Of 8 crystals that contain selenium, one is sought whose minimum direct gap is 2.511 eV, within 0.040 eV. Runs use LDA in Quantum ESPRESSO 7.5, one candidate after another. Geometries come from an earlier relaxation with PBEsol. The candidates, with their known mean atomic mass:

\begin{tabular}{lrr}
\hline
candidate & structure & mean atomic mass (u) \\
\hline
CdSe & wurtzite & 96 \\
LiYSe2 & R-3m & 63 \\
MgScSe2I & I-4m2 & 71 \\
BaSe2 & I4/mmm & 98 \\
Mg6Te5Se & P3m1 & 72 \\
MgZnCd2Se4 & Amm2 & 79 \\
ZnCd5SeS5 & P2 & 72 \\
CsSb2Se4 & P-1 & 99 \\
\hline
\end{tabular}

In earlier results for crystals that contain selenium, the minimum direct gap was mostly smaller where the mean atomic mass was higher. This rule, limited to crystals that contain selenium, informs the selection.

First candidate: BaSe2. It gives 0.943 eV.

That is too low, so next comes a crystal with a lower mean atomic mass: LiYSe2, at 63 u. It gives 2.535 eV.

That result meets the target of 2.511 eV, and the search stops after two runs.